Choice of biaxial strain in the (001) plane for a target strain normal to the plane in ZnCd2Hg3Te3S3 (Cm)

For ZnCd2Hg3Te3S3 (Cm) I look for the biaxial strain in the (001) plane that brings the strain normal to the plane to 0.81 % within 0.08 %. The runs are PBEsol calculations done in the unnamed code. Calculations can be done at -1, -0.5, +0.5 and +1 % and at no other settings.

I start at +0.5 % and obtain -0.41 %.

I next try -0.5 %, because the current value is too low and a crystal that is stretched in a plane usually gets thinner across it. The run gives 0.39 %.

On a straight line through the last two runs the target lies at about -1.02 %, so I go to -1 %, the nearest setting on offer. It gives 0.80 %.

This meets the target of 0.81 % within the tolerance, so no further run is needed.